Using VASP with PBE, we search for the biaxial strain in the (0001) plane that brings the volume per atom of CoNi3Si4 (R3) to 11.48 Å³ within 0.04 Å³. No setting other than -3, -1.5, 0, +1.5 and +3 % can be sampled.

At -3 %, the initial calculation yields 10.93 Å³.
-1.5 % is chosen next because the value is too low and stretching a crystal usually gives it more volume. This run gives 11.10 Å³.
Linear estimation from the two latest runs gives about +1.9 %. The nearest available setting is +1.5 %, which returns 11.46 Å³.
The run at +1.5 % gives 11.46 Å³, which meets the target of 11.48 Å³ after three runs.